At which pressure does the change in volume per atom of ZrHfO4 (P-4m2) reach -3.27 %, within 0.20 %? Calculations with r2SCAN in VASP should answer this. Calculations can be done at 3, 6, 9 and 12 GPa and at no other setting.

The first run, at 6 GPa, gives -2.77 %. The value is above the target. To see which way the setting acts, we try 9 GPa and get -4.02 %. No setting meets the target. 6 GPa and 9 GPa are neighbours, and -3.27 % lies between their results, but neither is within the tolerance. The closest is 6 GPa, at -2.77 %. A straight line between the two reaches -3.27 % at about 7.2 GPa.